In this section I try to find which of 10 crystals of 5 elements has an effective electron mass of 0.53 mₑ to within 0.02 mₑ, calculating the effective electron mass of one candidate after another with r2SCAN in the unnamed plane-wave code. Earlier calculations provide the minimum direct gap of all the candidates, and these values are collected in the following table.

| candidate | structure | minimum direct gap (eV) |
|---|---|---|
| LaAg2BiSe2O2 | P4mm | 0.9 |
| ZnAg2GeTe2Se2 | P1 | 0.5 |
| Zn2CdSn3Se3S3 | P31m | 1.2 |
| SrHfSnPbO6 | Pmmm | 4.0 |
| Sr3TaIn3Si2O14 | P321 | 3.7 |
| KSrCO3F | P-6m2 | 4.7 |
| YSc8AlGa2N12 | C2/m | 0.9 |
| BaSrHfTiO6 | Pmm2 | 3.0 |
| AlGa4Sb3AsP | Cm | 0.8 |
| AlGaIn2Sb3As | Cm | 0.4 |

Earlier results for crystals of 5 elements show that those with a larger minimum direct gap mostly also have a larger effective electron mass, and this trend was used to guide the choice of candidates.

The search begins with ZnAg2GeTe2Se2, for which the calculation gives 0.08 mₑ. As this is too low, a crystal with a larger minimum direct gap was needed, so Sr3TaIn3Si2O14 (minimum direct gap of 3.7 eV) came next and gave 0.49 mₑ. According to a straight line through the last two results, a minimum direct gap of about 4.0 eV should meet the target. The closest of the remaining crystals is SrHfSnPbO6, with 4.0 eV, which gives 0.53 mₑ. That is within the tolerance, which identifies this crystal as the one being searched for.